To find the share of Zr replaced by Hf at which ZrN (NiAs type) has a distance to the site's neighbours of 2.2757 Å (within 0.0004 Å), calculations were run with PET-OMat-S using UPET. Calculations exist at 0, 5.56, 12.5 and 25 %. Settings in between were not run.

A first run is made at 5.56 %. It gives 2.2778 Å.

The value is above the target, and a single run does not show the direction to take. A second run at 25 % gives 2.2759 Å.

Since this falls within the tolerance, the search is complete.